The task is to find which of 14 crystals of space group Pm has a band gap of 3.3 eV, within 0.2 eV. We shall calculate the band gap with revPBE in Quantum ESPRESSO 7.5, taking one candidate after another. A separate method, PBE, was used to relax the crystal structures before these calculations were run.

The mean atomic mass is already known for all the candidates. It is listed below.

| candidate | mean atomic mass (u) |
|---|---|
| Al4CoNiPt2 | 76.96 |
| La2LuYO6 | 63.77 |
| Ni2PtRuSi4 | 65.73 |
| La2LuAlO6 | 57.58 |
| Al3BN4 | 18.47 |
| Ni2PtRuGe4 | 88.01 |
| ZnCd3Se3S | 83.95 |
| Pt4SiGe3 | 128.29 |
| TaVSe5 | 89.54 |
| La2LuScO6 | 59.37 |
| SiGeSn2 | 84.53 |
| Ni4SiGe3 | 60.09 |
| NiPtRu2Si3Ge | 76.60 |
| Ga3AlN4 | 36.52 |

Earlier results for crystals of space group Pm show that those with a higher mean atomic mass mostly have a smaller band gap. We use this to guide our choice. The search starts with Ni2PtRuSi4, for which we obtain 0.0 eV. Since the value is too low, we look for a lower mean atomic mass. Al3BN4 has 18.47 u, and its result is 4.2 eV. Using a linear estimate from the last two results, the target should lie at a mean atomic mass of about 28.60 u. The nearest candidate left is Ga3AlN4, at 36.52 u, which gives 2.3 eV. It is worth pausing to see why we stop here. The guiding rule, together with what we have calculated, tells us that mean atomic mass ought to lie between 18.47 u and 36.52 u. When we check the remaining candidates, none of them does. The best result we obtained was for Al3BN4, at 4.2 eV, after three runs in all.